At what biaxial strain in the (001) plane does the mean nearest-neighbour distance of Mg2ZnO3 (C2/m) come to 2.141 Å, within 0.002 Å? To find out, we ran MACE-MPA-0 calculations in MACE 0.3.16 at several settings. Because runs can only be done at -1.5, -0.75, 0, +0.75 and +1.5 %, the question has to be settled at one of these settings.

The first run, at -1.5 %, gives 2.107 Å.

Our current value is too low. Physics points the way here: stretching a crystal usually moves its atoms apart. Following that, we moved to -0.75 % and obtained 2.119 Å.

The linear estimate from the last two runs is about +0.62 %. The closest setting we can use is +0.75 %, which yields 2.136 Å.

From a straight line through the previous two points, the target should lie at roughly +1.19 %. Running at the nearest setting, +1.5 %, gives 2.141 Å.

This meets the tolerance, and the search is finished.

The table below lists every run described above, in the order they were carried out.

```
strain (%)	mean nearest-neighbour distance (Å)
-1.5	2.107
-0.75	2.119
0.75	2.136
1.5	2.141
```